### Searching crystals of space group Amm2 for a given maximum instantaneous d-shell moment

Among 9 crystals of space group Amm2 I want to find one with a maximum instantaneous d-shell moment of 1.953 μB, within 0.020 μB. The maximum instantaneous d-shell moment is computed with PBEsol+DMFT in w2dynamics 1.1.5 on the bands of Quantum ESPRESSO 7.5 for one candidate after another. I should add that the structures themselves were relaxed earlier with PBEsol, not with the method used for these values. DMFT describes the paramagnet at 600 K.

Earlier calculations give me the maximum lasting d-shell moment for each candidate, as follows.

```
candidate	max. lasting moment of a d shell (μB)
CoRh	0.8
Al3Fe2Ni3	2.3
Co2NiPt	1.1
TiTaNbN3	0.1
Zr2HfTiN2	0.1
TaNbVN3	0.1
CoCu	1.1
CsNbS3	0.1
Co5Pd3	1.4
```

Among crystals of space group Amm2, a larger maximum lasting d-shell moment has mostly gone with a larger maximum instantaneous d-shell moment in earlier results, so I let that steer the search.

The first candidate is TaNbVN3. It gives 1.673 μB. The value falls short, so I look for a larger maximum lasting d-shell moment and pick CoRh, at 0.8 μB. Its result is 1.683 μB. Since the value lies below the target, I choose a crystal with a larger maximum lasting d-shell moment. This is Co5Pd3 (1.4 μB), which gives 1.817 μB. The result is too low. The next candidate should have a larger maximum lasting d-shell moment, so I take Al3Fe2Ni3, with 2.3 μB, and obtain 2.562 μB. So the search finds nothing. My results, read together with the rule behind the search, put the wanted maximum lasting d-shell moment between 1.4 μB and 2.3 μB, yet I have no untried candidate in that range. For reference, the closest value was the one for Co5Pd3, 1.817 μB.